**Matching a required band gap within a set of crystals of space group P3m1 that contain nitrogen**

Which of 10 crystals of space group P3m1 that contain nitrogen reaches a band gap of 3.5 eV, within 0.1 eV, is settled by calculation. With LDA in ABINIT 10.8.3, the candidates are treated one at a time. All crystal structures were first relaxed with a different method, namely PBEsol, and then used in these calculations.

The mean atomic mass is already known for all candidates. It is listed in the following table.

| candidate | mean atomic mass (u) |
|---|---|
| InB2N3 | 30 |
| NbWCN | 76 |
| YAl2InN4 | 39 |
| Al2GaInN4 | 37 |
| Al7GaN8 | 23 |
| NbCrCN | 43 |
| AlB2N3 | 15 |
| ScAl2InN4 | 34 |
| YAl4BN6 | 24 |
| NbMoCN | 54 |

Earlier results for crystals of space group P3m1 that contain nitrogen show that those with a higher mean atomic mass mostly have a smaller band gap. This guides the choice of the next candidate. The search starts with NbCrCN. Its band gap is 0.0 eV. This is too low, so the next candidate should have a lower mean atomic mass: Al7GaN8, with a mean atomic mass of 23 u. It gives 3.6 eV. The result meets the target of 3.5 eV within the tolerance, and this crystal is the one sought.